For SnPbTeSe (P4/mmm) we set out to find the strain along [110] under uniaxial stress at which its density reaches 7.48 g/cm³, within 0.01 g/cm³, by calculation with PBEsol in VASP. The set of settings we were able to run comprises -2, -1, 0, +1 and +2 % and nothing else.

The search opened with a run at 0 %, which gave 7.35 g/cm³.

The value obtained so far was too low, and since stretching a crystal usually lowers its density, the search moved to −2 %, which gave 7.49 g/cm³.

This lies within the tolerance, so the search ended here after two runs.